We determine, with r2SCAN in the unnamed code, the biaxial strain in the (001) plane at which NaSrIn3P4 (P-43m) attains a mean nearest-neighbour distance of 2.6642 Å to within 0.0010 Å. Calculations are available only at 0, +1, +2 and +3 %.

The run at +3 % returns 2.6809 Å. With the value too high, the next step follows from physics: stretching a crystal usually moves its atoms apart. Hence +2 %, giving 2.6721 Å. The linear estimate is about +1.1 %. Its nearest available setting, +1 %, returns 2.6637 Å. With this result within tolerance, the search for 2.6642 Å ends.